Problem: which of 13 crystals of two elements has an elastic constant C13 of 58 GPa, within 6 GPa? The elastic constant C13 is calculated for one candidate at a time with PBEsol in SIESTA. From earlier calculations we already have the volume per atom for every candidate:

| candidate | structure | volume per atom (Å³) |
|---|---|---|
| HfSe | NiAs type | 18.8 |
| VB2 | P6/mmm | 7.7 |
| Al2In | CdI2 type | 19.6 |
| Si2Sn | P3m1 | 24.9 |
| LiAg2 | P-3m1 | 16.0 |
| AgRu3 | P4/mmm | 14.3 |
| Y2Se3 | P-3m1 | 26.1 |
| TlPb | R-3m | 29.9 |
| Al2Cu | I4/mcm | 14.6 |
| TiO2 | P6_222 | 19.4 |
| WO2 | rutile | 11.0 |
| Sn4Pb | I-4m2 | 36.7 |
| Li3As | P6_3/mmc | 16.0 |

Among crystals of two elements, earlier results show that the elastic constant C13 is mostly lower where the volume per atom is larger. This rule guides the search. We begin with Li3As and obtain 2 GPa. Too low, then. Next is VB2, whose volume per atom of 7.7 Å³ is smaller, and it yields 127 GPa. Drawing a straight line through the last two points suggests a volume per atom of roughly 12.3 Å³. We take WO2, with 11.0 Å³, and obtain 177 GPa. The value for WO2 went the wrong way, which shows that volume per atom alone does not decide the outcome. We go on. To bring the result down, the search picks a crystal with a larger volume per atom: Al2Cu (14.6 Å³). It gives 62 GPa. Here we have found the crystal in question, and no further run is needed.